Biaxial strain in the (001) plane as a route to a target strain normal to the plane in W2MoSe3S3 (Cm)

Task: find the biaxial strain in the (001) plane that gives W2MoSe3S3 (Cm) a strain normal to the plane of -0.4 %, within 0.1 %. The answer comes from PBE+D3(BJ) calculations done in VASP 6.6.1. The search is limited to the settings -1.5, -0.75, +0.75 and +1.5 %, since runs are possible there and nowhere else.

The first setting is +1.5 %, and it gives -0.9 %. The current result is too low, and a crystal that is stretched in a plane usually gets thinner across it. The search therefore continues with -0.75 %, which gives 0.4 %. A straight line through the last two points crosses the target at about +0.63 %. Of the available settings, +0.75 % is nearest. It gives -0.4 %. This is within the tolerance. The search is complete.